## Search over strain along [001] under uniaxial stress for a chosen transverse strain in BaSrZrTiO6 (Pmm2)

The transverse strain of BaSrZrTiO6 (Pmm2) is to be brought to −0.31 %, within 0.03 %, by adjusting the strain along [001] under uniaxial stress. Each setting is calculated with PBE using ABINIT. Calculations are available only at the following settings: -1.5, -0.75, +0.75 and +1.5 %.

The first run, at −0.75 %, gives 0.16 %. The next run uses +0.75 % and gives −0.16 %. This choice follows from the value so far being too high, since a crystal that is stretched in one direction usually shrinks across it. Drawing a straight line through the last two results gives about +1.45 % for the target. The run is made at +1.5 %, the nearest available setting, and yields −0.31 %. That is close enough to −0.31 %, and no further runs are made. In total three runs were needed.